**A crystal with a chosen band gap among crystals of space group P-6m2**

There are 8 crystals of space group P-6m2 to choose from. We want one with a band gap of 2.01 eV, give or take 0.10 eV. We calculate one candidate at a time with vdW-DF-cx in SIESTA. The relaxation of the structures was done beforehand, with r2SCAN. For each candidate, the mean atomic mass is known in advance. The values are listed here.

```
candidate,mean atomic mass (u)
Sc2AlInO6,33
YSc2AlO6,30
Sc2AlBiO6,42
CrMoP2,52
KCaCO3F,23
LuSc2AlO6,39
In7Ag,114
TaNbN2,75
```

Among crystals of space group P-6m2, a higher mean atomic mass mostly goes with a smaller band gap. This is known from earlier results. It guided my choice.

We start with LuSc2AlO6. The result is 3.38 eV. This is too high. So we pick a crystal with a higher mean atomic mass: CrMoP2, with 52 u. It gives 0.00 eV. Fitting a straight line to the last two results, we expect the target at a mean atomic mass of about 44 u. The best match left is Sc2AlBiO6, with 42 u. This gives 1.99 eV. This is within the tolerance. So this crystal is the one, found after three runs.